The question is what volume per atom brings the pressure of Ge (Pm-3m) to 7.3 GPa, give or take 0.6 GPa. It is settled by revPBE calculations in VASP. Calculations are limited to 18.719, 19.93, 20.347, 21.161, 21.975 and 22.789 Å³.

The search begins at 20.347 Å³, which gives -0.1 GPa. The value so far is too low. Since a smaller volume means a higher pressure, the next setting is 18.719 Å³, on the side this points to. It gives 7.2 GPa. That meets the target of 7.3 GPa within the tolerance, so no further runs are needed.